**Tuning the volume per atom of Li2FeNi3O8 (R-3m) by biaxial strain in the (0001) plane**

We want to find the biaxial strain in the (0001) plane at which Li2FeNi3O8 (R-3m) has a volume per atom of 9.083 Å³, within 0.010 Å³. The runs are done with LDA, using VASP. We should keep in mind that runs can only be made at the following settings: 0, +0.75, +1.5 and +2.25 %.

We begin at 0 % and obtain 8.833 Å³.

The value so far is too low. Since stretching a crystal usually gives it more volume, the next setting should lie on the side this indicates, and so we take +0.75 %, which gives 8.915 Å³.

The straight line through the two most recent results crosses the target close to +2.29 %. So we run at +2.25 %, the nearest setting, and get 9.085 Å³.

That lies within the tolerance of the target, so the search ends here.